To find out at which biaxial strain in the (001) plane the electronic permittivity of InHF2 (P4/mmm) equals 2.869 within 0.006, a series of PBE runs was made in Quantum ESPRESSO. Runs exist for -1.5, 0, +1.5 and +3 % and for no other settings.

We start at 0 %, which gives 2.786. That is too low, and one run doesn't show which way to go, so a second run follows at +3 %. It gives 2.871. It is within the tolerance, so the search is done after two runs. An interpolation between the runs puts the exact value of 2.869 at about +2.93 %.